## Share of Sn replaced by Si required for a target shear modulus in SnO2 (rutile)

This memo describes a search for the share of Sn replaced by Si at which SnO2 (rutile) has a shear modulus of 90.87 GPa, within 2.00 GPa. Each run is a calculation with PET-OMAD-S in UPET. The available settings are limited to 0, 25, 50, 75 and 100 %, and no runs are possible between or beyond them.

A first run at 0 % gives 61.72 GPa. The starting setting sat at the edge of what is available, and the value it produced is too low. That leaves only settings on one side. Running 25 % next gives 91.58 GPa. That is within the accepted range of the target, so the search finishes here. If one interpolates between the runs, the 90.87 GPa mark would be hit at roughly 24.4 %.